The target here is a volume per atom of 14.88 Å³ for TiMo (Cmmm), accepted within 0.02 Å³. Runs at different values of the biaxial strain in the (001) plane are calculated with LDA in Quantum ESPRESSO 7.5 until one meets it. No run can be made at settings other than -1.5, -0.75, 0, +0.75 and +1.5 %.

The first run, at 0 %, gives 14.98 Å³. The next setting follows from the fact that stretching a crystal usually gives it more volume. Since the value so far is too high, the run is made at −1.5 %, and the result is 14.80 Å³. A straight line through the last two runs reaches the target at about −0.83 %. The nearest available setting is −0.75 %, which gives 14.89 Å³. The search is complete after three runs, because this value is within the tolerance.